# A target minimum direct gap among crystals of space group Cm

Target: a minimum direct gap of 0.32 eV, with a tolerance of 0.08 eV. Candidates: 11 crystals of space group Cm. Each is calculated in turn with r2SCAN in the unnamed code.

We start from the formation energy of each candidate, known from earlier calculations:

```
candidate,formation energy (eV/atom)
MgCd3O4,-1.58
Al3Ga2InN6,-1.00
CaCu2SiSeS3,-0.97
MgCd4Te4S,-0.70
Ga2In2Te5S,-0.45
Al2Ga3InN6,-0.84
In5As4P,-0.39
Mg2ZnSi3N6,-0.88
Zn3Al2SnO8,-2.25
In4Te5S,-0.48
Ga2In4As3P3,-0.39
```

The choice is guided by earlier results for crystals of space group Cm, where a higher formation energy mostly went along with a smaller minimum direct gap.

We start with MgCd4Te4S. Its minimum direct gap comes out as 1.35 eV. The last value is too high. A higher formation energy points to In5As4P, at -0.39 eV/atom, which gives 0.25 eV. The result is close enough to 0.32 eV, so we have found the crystal we were after.